### Searching among crystals of space group C2 for a chosen formation energy

Which of 14 crystals of space group C2 has a formation energy of -1.4771 eV/atom, within 0.0900 eV/atom? Calculations with PBEsol in VASP 6.6.1, one candidate at a time, can find out.

The table below lists the volume per atom of each candidate, taken from earlier calculations.

```json
[
  {"candidate": "ZrHf5O2", "volume per atom (Å³)": 16.8},
  {"candidate": "AlIn3Sb2P2", "volume per atom (Å³)": 28.4},
  {"candidate": "Si4GeSnO12", "volume per atom (Å³)": 13.6},
  {"candidate": "Zr2HfTiSO7", "volume per atom (Å³)": 14.6},
  {"candidate": "Zn6Te2Se3S", "volume per atom (Å³)": 23.6},
  {"candidate": "GeSn3S8", "volume per atom (Å³)": 26.6},
  {"candidate": "Zn2Ga3InTe8", "volume per atom (Å³)": 30.4},
  {"candidate": "Al2Ga2Bi2SbP", "volume per atom (Å³)": 27.7},
  {"candidate": "Hg2GeSnAs2P2", "volume per atom (Å³)": 25.1},
  {"candidate": "TaGaAs", "volume per atom (Å³)": 15.9},
  {"candidate": "Zr2Ti2Pt3Si5", "volume per atom (Å³)": 15.7},
  {"candidate": "Ta2Si3Ge", "volume per atom (Å³)": 14.8},
  {"candidate": "Sc6GaInN8", "volume per atom (Å³)": 11.2},
  {"candidate": "HfSn3Se2S6", "volume per atom (Å³)": 23.8}
]
```

For crystals of space group C2, earlier calculations suggest that the formation energy is mostly higher when the volume per atom is larger. The choice of candidates follows that trend. The first candidate is Al2Ga2Bi2SbP, and its formation energy comes out as -0.0618 eV/atom. Too high, then. Next is TaGaAs, whose volume per atom of 15.9 Å³ is smaller, and it yields -0.3069 eV/atom. Since the value is above the target, Sc6GaInN8 follows, its volume per atom of 11.2 Å³ being smaller. It returns -1.5269 eV/atom. This is the crystal the search was looking for, found after three runs.